One by one, 13 films with (100) faces can be calculated with r2SCAN in VASP 6.6.1. The question is which of them has an ionisation energy of 4.75 eV, within 0.10 eV. All geometries had first been relaxed with PBEsol, a different method from the one used here. The following table lists the band gap of the candidates, known from earlier calculations.

```
candidate          crystal structure                    film  band gap (eV)
Ga2BSb2As(100)                  Imm2                   7.9 Å           0.24
WO3(100)                      P4/ncc                   5.3 Å           2.89
In2BSb3(100)                    Imm2                   8.4 Å           0.36
Si4C(100)                      I-4m2                   3.5 Å           0.19
ZrTiO4(100)                   Pmn2_1                   7.8 Å           4.33
Al4GaAs5(100)                    I-4                   9.0 Å           0.70
Sr2Zn2SbAsF2(100)                  –  8 Å, Sb at the surface           0.74
Bi2Se2O(100)                  P4/nmm                   8.1 Å           1.01
Mg3Se2S(100)                   I-4m2                   6.2 Å           3.21
Ga2In3SbAs4(100)                Imm2                   8.5 Å           1.06
SiGe(100)                       Pmma         9.8 Å, H-capped           1.32
PdSeS(100)                    Pca2_1                   5.8 Å           0.85
MgZnHg3Te5(100)                 Imm2                   9.1 Å           1.32
```

The search is guided by earlier results for films with (100) faces, in which a larger band gap usually came with a higher ionisation energy.

We begin with ZrTiO4(100). Its ionisation energy comes out as 7.67 eV. The result lies above the target. We move to a crystal with a smaller band gap, SiGe(100) (1.32 eV), and get 4.68 eV. That is close enough to the target to end the search, after two runs, with this crystal.